We have 8 crystals of space group P-3m1 that contain oxygen, and we want the one whose band gap comes to 3.0 eV, give or take 0.1 eV. Each candidate gets its own PBE calculation in VASP 6.6.1.

We start from what earlier calculations tell us about the formation energy of each candidate:

```
candidate,formation energy (eV/atom)
Ba3Ta2CdO9,-2.76
Ba3V2CdO9,-2.44
Ba3Nb2CdO9,-2.69
K2CoNiO4,-1.07
CdCu2SiO4,-0.82
ScFeAu2O4,-1.47
ScAlIn2O4,-2.25
Li2Mg2Pb2O5,-1.71
```

Earlier results for crystals of space group P-3m1 that contain oxygen show that those with a higher formation energy mostly have a smaller band gap, and we use this to guide the choice.

The first candidate is Li2Mg2Pb2O5, which gives 0.3 eV.

As the result falls short of the target, Ba3Ta2CdO9, with a lower formation energy of -2.76 eV/atom, is calculated next and gives 3.5 eV.

Linearly, the last two results point to a formation energy near -2.60 eV/atom. The closest candidate still open is Ba3Nb2CdO9 at -2.69 eV/atom, which gives 3.0 eV.

So this crystal is the one we wanted, and we are done.